This section seeks the pressure that brings the lattice parameter c of WSnO5 (Pm) to 6.317 Å within 0.010 Å, using a series of PBE calculations in VASP. The set of settings at which calculations were possible is limited to 0, 5, 10, 15 and 20 GPa.

The first calculation, at 0 GPa, gives 6.836 Å. Given that the present result is too high, and given that pressure usually shortens the lattice parameters, the appropriate next setting is 10 GPa. It gives 6.452 Å. A linear estimate from the last two runs places the target near 13.5 GPa. The closest setting that can be used is 15 GPa, and there the value is 6.357 Å. The value approached the target without reaching it, so the setting is taken further, to 20 GPa, where the result is 6.285 Å. Between the adjacent settings 15 GPa and 20 GPa the result passes the target of 6.317 Å, but neither lies within the tolerance. The nearest result is that of 20 GPa, namely 6.285 Å. By linear interpolation, the target would be reached at about 17.8 GPa.

The complete sequence of runs is given in the table that follows, beginning with the earliest.

| pressure (GPa) | c (Å) |
|---|---|
| 0 | 6.836 |
| 10 | 6.452 |
| 15 | 6.357 |
| 20 | 6.285 |